For NaBiH6 (R-3), we look for the biaxial strain in the (0001) plane that gives a volume per atom of 14.525 Å³ (within 0.010 Å³). Calculations with MACE-MPA-0 in MACE will tell us. The answer must come from the settings we can actually run. Those are -1.5, -0.75, 0, +0.75 and +1.5 %, and only those.

The first run is at 0 %. It gives 14.447 Å³. We are too low at the moment. Recall that stretching a crystal usually gives it more volume. This points us to +0.75 %, which gives 14.527 Å³. That is within the tolerance, so the search ends.